# Finding the shear strain between [001] and [100] that gives MnNiPdPt (Pmmm) a set Fermi velocity

We calculate the Fermi velocity of MnNiPdPt (Pmmm) with PW91 in SIESTA at several values of the shear strain between [001] and [100] until it equals 3.469 ×10⁵ m/s within 0.004 ×10⁵ m/s. Only the settings 0, +1.8, +3.6 and +5.4 % are available for runs.

The first run, at 0 %, gives 3.477 ×10⁵ m/s.

Since the first run, at an end setting, already gave a value that is too high, only one side is left. Next: +3.6 %, giving 3.435 ×10⁵ m/s.

The target lies between the results at 0 % and +3.6 %, so +1.8 % comes next and gives 3.467 ×10⁵ m/s.

This is within the tolerance of the target, so the search ends.